We look for the biaxial strain in the (100) plane that gives FeNiB (Fmmm) a volume per atom of 8.841 Å³, to within 0.010 Å³, using MACE-MPA-0 in MACE. The only settings we can calculate are -1.5, -1, -0.5 and 0 %.

At 0 % the calculation returns 8.917 Å³. So far the value is too high, and stretching a crystal usually gives it more volume. This points to -1 % as the next setting. It gives 8.810 Å³. A straight line through the last two runs reaches the target at about -0.71 %. The nearest available setting is -0.5 %, and it gives 8.863 Å³. Neither -1 % nor -0.5 % gives a result within the tolerance of the target value, although 8.841 Å³ lies between them and the two settings are neighbours. -0.5 % is closer, at 8.863 Å³. Drawing a straight line between the two results, the target falls at about -0.71 %.

All runs so far appear here in order:

```
strain (%)  volume per atom (Å³)
0                          8.917
-1                         8.810
-0.5                       8.863
```